Which of the crystals that contain nitrogen has the wanted minimum direct gap

The target is a minimum direct gap of 0.8 eV, within 0.1 eV. There are 8 crystals that contain nitrogen to choose from. Candidates are calculated one by one, using PBE in PySCF. These calculations used fixed structures. They had been relaxed earlier with r2SCAN. The table below shows the known mean atomic mass of each candidate.

| candidate | structure | mean atomic mass (u) |
|---|---|---|
| Mg2CdN2 | P-3m1 | 38 |
| AlN | wurtzite | 20 |
| AlBN2 | P-4m2 | 16 |
| Li3N | P6_3/mmc | 9 |
| SrMg2N2 | P-3m1 | 33 |
| SiGeN2O | Cc | 29 |
| CaMg2N2 | P-3m1 | 23 |
| Mg2ZnN2 | P-3m1 | 28 |

Earlier results for crystals that contain nitrogen show a trend. Those with a higher mean atomic mass mostly have a smaller minimum direct gap. This guides the choice. The search begins with Li3N. The minimum direct gap is 2.2 eV. Too high. The next candidate needs a higher mean atomic mass. That is AlN, at 20 u. Its result is 4.5 eV. The result for AlN moved away from the target. This goes against the rule of thumb. So the mean atomic mass is not all that counts. The search goes on. Since the value is too high, a candidate with a higher mean atomic mass follows, namely SrMg2N2 with 33 u. The calculation gives 1.8 eV. The last two results define a straight line. That line meets the target at a mean atomic mass near 38 u. So Mg2CdN2 is next, at 38 u. It yields 0.8 eV. That is close enough to 0.8 eV. So this crystal is the answer. It took four runs.